This search goes through 9 crystals with the Heusler structure to find one with an elastic constant C44 of 21.6 GPa within 2.0 GPa. The calculations use vdW-DF-C09 in SIESTA, one crystal at a time.

The table below gives the mean nearest-neighbour distance of the candidates, as obtained in earlier calculations.

```
candidate,mean nearest-neighbour distance (Å)
MgAlAg2,2.80
LiMg2Ga,2.88
MgCdAg2,2.86
Cs2HgSe,3.60
Cs2HgS,3.54
LiMg2Ag,2.86
MgScAg2,2.88
LiMg2Zn,2.84
Cs2HgTe,3.75
```

The choice of candidates is guided by earlier results for crystals with the Heusler structure, in which a larger mean nearest-neighbour distance mostly came with a lower elastic constant C44. We start with MgCdAg2, which gives 63.8 GPa. To bring the value down, we go to a larger mean nearest-neighbour distance. The candidate Cs2HgTe, at 3.75 Å, gives 18.9 GPa. From a linear estimate through the last two results, the target lies near a mean nearest-neighbour distance of 3.70 Å. The closest remaining candidate is Cs2HgSe, at 3.60 Å, which gives 20.8 GPa. This is the crystal that was looked for, so the search ends here.